Calculations with r2SCAN in VASP are used to find the strain along [0001] under uniaxial stress at which the transverse strain of Al3Pt2 (P-3m1) comes to -0.4 %, within 0.1 %. The runs are limited to -2.4, -1.2, +1.2 and +2.4 %, and no other settings can be calculated.

A first run was made at -2.4 %, giving 0.6 %. It is known that a crystal that is stretched in one direction usually shrinks across it. As the current value is too high, -1.2 % is chosen for the next run, and a value of 0.3 % is obtained.

Drawing a straight line through the last two results gives about +1.6 % for the target. At +1.2 %, the nearest setting available, -0.3 % was found. The result lies within the tolerance of the target, and no further runs are made. In total, three runs were required.

A summary of all runs is given below, arranged in the order of their execution.

```
strain (%)	transverse strain (%)
-2.4	0.6
-1.2	0.3
1.2	-0.3
```